Problem: for SiSn3O8 (P2/m), which pressure brings the minimum direct gap to 2.194 eV within 0.050 eV? Each trial is an r2SCAN calculation in VASP. The available settings are limited to 0, 5, 10 and 20 GPa.

At 10 GPa, the first run gives 2.719 eV. The value is above the target, but one point gives no direction. A second run at 20 GPa gives 3.271 eV. A straight line through the last two runs reaches the target at about 0.5 GPa. The nearest available setting is 0 GPa, which gives 2.215 eV. Answer: 0 GPa, which gives 2.215 eV. Three runs were needed in all.